**Finding the share of Sb replaced by P that gives AlGaSbAs (P3m1) a chosen maximum zone-centre vibration frequency**

This section describes a search: at which share of Sb replaced by P does the maximum zone-centre vibration frequency of AlGaSbAs (P3m1) come to 407 cm⁻¹, within 5 cm⁻¹? The calculations were done with PBEsol, using VASP 6.6.1. For this question the available settings are 0, 33.3, 66.7 and 100 %. Intermediate values cannot be run.

At 100 %, the first calculation gives 417 cm⁻¹. Because the first run already sat at the end of the range and came out too high, every remaining setting lies on one side of it. We therefore continued with 33.3 % and obtained 389 cm⁻¹. The last two points, joined by a straight line, suggest about 76 %. We take the nearest available setting, 66.7 %, which gives 404 cm⁻¹. Since this is within the tolerance, we stop here.